Calculations with PBEsol in Quantum ESPRESSO 7.5 serve to find the strain along [001] under uniaxial stress at which the band gap of HfTi3O8 (P2) equals 2.72 eV within 0.01 eV. Calculations are available only at -2, -1, 0, +1 and +2 %.

The first run, at +2 %, gives 2.67 eV. The first run, at the extreme end of the available settings, gives a value below the target, so only the settings on one side remain. The next is +1 %, which gives 2.72 eV. This lies within the tolerance, and the search ends after two runs.